**Which of the crystals of space group I-42d reaches a given band gap**

To find a crystal with a band gap of 1.9 eV, within 0.1 eV, candidates from a set of 14 crystals of space group I-42d are calculated one by one. The calculations use PBE+D3(BJ) in GPAW 26.7.0. For each candidate, the mean nearest-neighbour distance is already known from previous calculations. These values are listed below.

| candidate | mean nearest-neighbour distance (Å) |
|---|---|
| CdGeAs2 | 2.4994 |
| AlCuSe2 | 2.4060 |
| CdSiAs2 | 2.4341 |
| AlCuTe2 | 2.5779 |
| CdSnAs2 | 2.6315 |
| ZnGeAs2 | 2.4456 |
| GeS2 | 2.2444 |
| SiS2 | 2.1461 |
| GaAgTe2 | 2.6685 |
| SnS2 | 2.4206 |
| HfS2 | 2.3953 |
| AgInTe2 | 2.7709 |
| AlCuS2 | 2.2704 |
| MgCdTe2 | 2.7806 |

Within crystals of space group I-42d, previous results show an opposite trend between the two properties: as the mean nearest-neighbour distance increases, the band gap mostly decreases. The next candidate is chosen with this in mind. For the first candidate, ZnGeAs2, the calculation gives 0.2 eV. That is below the target. The next candidate therefore has a smaller mean nearest-neighbour distance: SiS2, at 2.1461 Å, which gives 2.9 eV. Drawing a straight line through the last two points gives a mean nearest-neighbour distance of roughly 2.2570 Å for the target, and the nearest remaining candidate, GeS2 (2.2444 Å), yields 2.2 eV. By a linear estimate from the last two results, the target corresponds to a mean nearest-neighbour distance near 2.2865 Å. The closest remaining candidate is AlCuS2 (2.2704 Å), which yields 1.8 eV. With this result the search is complete. It took four runs in total.